### Screening crystals with the Heusler structure for a target lattice parameter a

This search covers 11 crystals with the Heusler structure. We seek a lattice parameter a of 6.057 Å within 0.030 Å. Each candidate is calculated in turn with SevenNet-0 in SevenNet 0.13.0.

The known mean atomic masses of the candidates are as follows.

```
candidate  mean atomic mass (u)
LuInCu2                     104
LiCo2Si                      38
NiAg2Sn                      98
MnAu2Sn                     142
Mn2FeIr                      89
FeCo2Pb                      95
FeCo2Ge                      62
MnNi2Sn                      73
MnAlNi2                      50
ScRuGe2                      73
TaNbTc2                     117
```

Earlier results for crystals with the Heusler structure show that a higher mean atomic mass mostly goes with a larger lattice parameter a. This guides the choice. A first calculation, for LuInCu2, gives 6.557 Å. Since the value is too high, we try FeCo2Ge. Its mean atomic mass of 62 u is lower. The result is 5.734 Å. Since the value is too low, we try Mn2FeIr. Its mean atomic mass of 89 u is higher. The result is 5.920 Å. Since this is too low, a crystal with a higher mean atomic mass is taken next: NiAg2Sn, with a mean atomic mass of 98 u, which gives 6.526 Å. A linear estimate from the last two results points to a mean atomic mass near 91 u. The closest remaining candidate is FeCo2Pb (95 u). Its result is 6.077 Å. This crystal is the one sought, and the search stops.